Share of Ga replaced by Al and the density of Ga3In2As5 (C2): locating a target value

Find the share of Ga replaced by Al for which the density of Ga3In2As5 (C2) equals 4.6 g/cm³, within 0.1 g/cm³. The calculations use PBEsol and run in VASP. Calculations are available only at 0, 33.3, 66.7 and 100 %.

The first run is at 66.7 %. It gives 4.9 g/cm³.

The value exceeds the target. A second point is needed to see the trend. At 33.3 % we get 5.2 g/cm³.

We moved away from the target. We turn around and try 100 %. The result is 4.6 g/cm³.

This meets the target of 4.6 g/cm³ within the tolerance. The search took three runs.

We now collect the runs in one table. They appear in the order in which they were made.

```
share replaced (%)  density (g/cm³)
66.7                            4.9
33.3                            5.2
100                             4.6
```